### Selection from films that contain oxygen by electron affinity

To identify which of 12 films that contain oxygen has an electron affinity of 3.34 eV, within 0.10 eV, candidates are calculated singly with HSE06 in VASP 6.6.1. The crystal structures had been relaxed beforehand with PBEsol.

Earlier calculations give the following values of band gap for the candidates.

| candidate | crystal structure | film | band gap (eV) |
|---|---|---|---|
| HfTiO4(001) | P2/c | 10.1 Å | 3.7 |
| SnSiO4(010) | Cmmm | 9.7 Å | 2.9 |
| NaAlO2(11-20) | R-3m | 8.6 Å | 4.5 |
| LiGaO2(100) | Pna2_1 | 5.4 Å | 5.0 |
| LaGdO3(11-20) | – | 7 Å, La at the surface | 3.6 |
| In2O3(0001) | R-3c | 9.7 Å | 2.9 |
| Si2N2O(010) | Cmc2_1 | 5.5 Å | 4.0 |
| Hf2Ti2SeO7(100) | – | 8 Å, Se at the surface | 3.9 |
| TeO2(001) | P4_32_12 | 5.6 Å | 2.2 |
| AlGaSi2O7(001) | – | 9 Å, Ga at the surface | 5.8 |
| ScInO3(100) | C2/m | 11.5 Å | 3.6 |
| GeSnO4(010) | P2_1/c | 9.3 Å | 3.4 |

As a guide, earlier data on films that contain oxygen show that the electron affinity is mostly smaller for those whose band gap is larger.

For In2O3(0001), the first candidate, the electron affinity comes out as 4.67 eV.

With the result too high, the search turns to a larger band gap. HfTiO4(001), with 3.7 eV, gives 3.31 eV.

This matches the target within the tolerance, so this crystal is the one sought.